## Crystals of two elements: screening by elastic constant C11

Calculations with PBE+D3(BJ) in Quantum ESPRESSO are used to identify, among 11 crystals of two elements, a crystal with an elastic constant C11 of 85.72 GPa, within 9.00 GPa. Candidates are taken one at a time.

The formation energy of each candidate, known from earlier calculations, is listed in the following table.

| candidate | structure | formation energy (eV/atom) |
|---|---|---|
| P2Se3 | R-3m | 0.020 |
| ZnO | zinc blende | -1.421 |
| Sb2Te3 | R-3m | -0.124 |
| LuS | rock salt | -2.084 |
| SnSe2 | CdI2 type | -0.366 |
| InN | zinc blende | 0.030 |
| SnO2 | CdI2 type | -1.486 |
| SnS2 | P6_3mc | -0.530 |
| InSe | P-6m2 | -0.478 |
| ZnO | wurtzite | -1.427 |
| HgS | P3_221 | -0.242 |

Among crystals of two elements, earlier calculations indicate that those with a higher formation energy generally have a lower elastic constant C11, and the selection was made on this basis.

SnS2 is calculated first and gives 126.07 GPa. Since the result is too high, Sb2Te3 is chosen next for its higher formation energy of -0.124 eV/atom. Its calculated value is 80.58 GPa. This crystal is therefore the one sought.